Screening crystals of space group I-42d for a chosen longitudinal speed of sound

Here is a search problem. Which of these 11 crystals of space group I-42d has a longitudinal speed of sound of 3.971 km/s to within 0.100 km/s? We answer it with the unnamed plane-wave code at the PBEsol level, one candidate after another. For every candidate the mean atomic mass is already known. Here it is:

| candidate | mean atomic mass (u) |
|---|---|
| ZnPbP2 | 83.63 |
| Ge2SnN4 | 45.71 |
| ZnGeSb2 | 95.38 |
| GeO2 | 34.88 |
| MgGeBi2 | 128.72 |
| AgAsN2 | 52.70 |
| ScCuTe2 | 90.93 |
| AgPN2 | 41.71 |
| Ga2SbP | 73.05 |
| GaAgSe2 | 83.88 |
| Ti2GaPt2Sb | 112.90 |

For crystals of space group I-42d, earlier results show the mean atomic mass and the longitudinal speed of sound mostly moving in opposite directions, so a higher mean atomic mass suggests a lower longitudinal speed of sound. That guides our choice.

The first candidate is Ga2SbP. Its longitudinal speed of sound comes out as 4.872 km/s.

Too high a result points to a higher mean atomic mass, and ZnGeSb2, at 95.38 u, is calculated next, yielding 3.972 km/s.

This crystal fits the target, and the search is done.